Task: set the strain along [001] under uniaxial stress so that the density of GaInN2 (Cm) is 6.64 g/cm³, within 0.01 g/cm³. Method: PET-MAD-S 1.6. Program: UPET. Calculations can be done at -4.5, -3, -1.5 and 0 % and at no other setting.

Start at 0 %. The run gives 6.60 g/cm³. Result so far: too low. From physics, stretching a crystal usually lowers its density. The search therefore continues with -1.5 %, which gives 6.64 g/cm³. The result is close enough to the target. No further run is needed.